**Locating the pressure at which LaC2 (I4/mmm) reaches a target density**

At which pressure does the density of LaC2 (I4/mmm) reach 5.689 g/cm³, within 0.020 g/cm³? This is answered with LDA calculations in CP2K 2026.2. Runs are available only at 0, 2.5, 5, 7.5 and 10 GPa.

First run, at 0 GPa: 5.557 g/cm³. Pressure raises the density. With the value too low, the next run uses 5 GPa and gives 5.797 g/cm³. By a linear estimate the target lies at about 2.8 GPa. The next run is at the nearest available setting, 2.5 GPa: 5.681 g/cm³. The target is 5.689 g/cm³, and this result is within tolerance. The search ends after three runs.

The following table lists each of the runs above in the order in which they were carried out.

| pressure (GPa) | density (g/cm³) |
|---|---|
| 0 | 5.557 |
| 5 | 5.797 |
| 2.5 | 5.681 |